Setting volume per atom so that RuSe (zinc blende) has the wanted pressure

This search concerns RuSe (zinc blende): which volume per atom gives a pressure of −4.4 GPa, within 0.5 GPa? Each run is an r2SCAN calculation in VASP. We can only run the calculations at 19.993, 20.401, 20.809, 21.217 and 21.829 Å³.

First setting: 19.993 Å³. Result: 2.8 GPa.

The value so far is too high. Since a smaller volume means a higher pressure, we move to 20.809 Å³, which gives −2.4 GPa.

Following a straight line through the two latest results, the target should lie near 21.12 Å³. The run at 21.217 Å³, the nearest setting, gives −4.5 GPa.

The value lies within the tolerance of the target, so no further runs are needed.